### Finding the thickness of a film with (100) faces that gives HfSi (Pnma) a chosen work function

This search looks for the thickness of a film with (100) faces that gives HfSi (Pnma) a work function of 2.76 eV. The tolerance is 0.02 eV. Each run uses PBEsol in SIESTA 5.4.2. Before these calculations, the structures had been relaxed with r2SCAN. Only 3.4, 6.8, 10.2 and 13.7 Å can be used. Other settings are not available for runs.

The search starts at 6.8 Å. The result is 2.53 eV. The value is too low. With only one run, the right direction is unclear. The second run, at 10.2 Å, gives 2.47 eV.

The change made things worse. A run on the opposite side, at 3.4 Å, gives 2.75 eV. That is close enough to 2.76 eV. No further runs are needed.